A search of crystals that contain caesium for a given band gap

We look for a band gap of 3.011 eV, within 0.200 eV, among 9 crystals that contain caesium. Each candidate gets its own PBE0@PBE calculation in GPAW 26.7.0. All structures come from an earlier relaxation with PBEsol.

The following table gives the mean atomic mass, known in advance, for all candidates:

```json
[
  {"candidate": "CsSrCl3", "structure": "Cm", "mean atomic mass (u)": 65},
  {"candidate": "CsRbICl", "structure": "P4mm", "mean atomic mass (u)": 95},
  {"candidate": "CsAuSe", "structure": "Cmcm", "mean atomic mass (u)": 136},
  {"candidate": "CsAu", "structure": "CsCl type", "mean atomic mass (u)": 165},
  {"candidate": "Cs2Mg2I3Br2Cl", "structure": "Pm", "mean atomic mass (u)": 89},
  {"candidate": "CsClO3", "structure": "Pnma", "mean atomic mass (u)": 43},
  {"candidate": "Cs4IClF2", "structure": "P4/m", "mean atomic mass (u)": 91},
  {"candidate": "Cs3AlF6", "structure": "Fm-3m", "mean atomic mass (u)": 54},
  {"candidate": "Cs3RbPd2C4", "structure": "Cm", "mean atomic mass (u)": 75}
]
```

We rely on a trend seen in crystals that contain caesium. There, the band gap is mostly smaller when the mean atomic mass is higher. The trend applies only to crystals that contain caesium.

Cs2Mg2I3Br2Cl is calculated first and gives 5.391 eV.

Above target. We move to a higher mean atomic mass and calculate CsAuSe, at 136 u. This gives 3.244 eV.

The result is above the target, so we pick a crystal with a higher mean atomic mass. This is CsAu, with 165 u. It yields 1.653 eV.

The range from 136 u to 165 u is where the wanted mean atomic mass should lie. That range follows from the results so far and the rule that guided the search. It contains no untried candidate. The closest result was 3.244 eV, for CsAuSe. The search ends here without a match.